**Finding the number of layers that gives SnS2 (CdI2 type) the wanted minimum direct gap**

I want to find the number of layers at which SnS2 (CdI2 type) has a minimum direct gap of 1.668 eV, to within 0.008 eV. The runs use PBE+D3(BJ) in the unnamed code. For reference, the settings that can be run are 1, 2, 3 and 5 layers. Values in between cannot be computed directly.

I start at 1 layer, which gives 1.833 eV. The value from the first run, taken at an end of the range, was too high. The settings left to try all lie on the same side of it. Of these, 3 layers is next, with a result of 1.725 eV. The direction was right, the step too short. At 5 layers the value is 1.665 eV. This meets the target of 1.668 eV within the tolerance, which ends the search.